Calculations with HSE06 in the unnamed plane-wave code determine at which biaxial strain in the (001) plane the volume per atom of Cu2SiS3 (Cmc2_1) reaches 17.34 Å³, to within 0.04 Å³. The accessible settings are limited to -3, -2, -1 and 0 %.

At -1 %, the first run yields 17.61 Å³. It is known that stretching a crystal usually gives it more volume. The value so far is too high, so the search continues with -3 %, which yields 17.11 Å³. Drawing a straight line through the last two points puts the target near -2.1 %. At -2 %, the nearest available setting, the value is 17.36 Å³. The result lies close enough to 17.34 Å³, within the tolerance, and the search is complete.